For SnSiO4 (P2), we ask which strain along [010] under uniaxial stress gives a volume per atom of 14.23 Å³, with a tolerance of 0.03 Å³, and answer it with rigid-ion Morse runs in LAMMPS 22 Jul 2025. Runs can be performed at -4.5, -3, -1.5 and 0 %, but not at any intermediate setting.

Starting at 0 %, we obtain 14.76 Å³. The value we have is too high, and stretching a crystal usually gives it more volume. This places the next run at -1.5 %, which returns 14.59 Å³. A straight line through the last two runs reaches the target at about -4.7 %. The nearest available setting, -4.5 %, gives 14.25 Å³. That result meets the target of 14.23 Å³ within the tolerance, and we stop after three runs.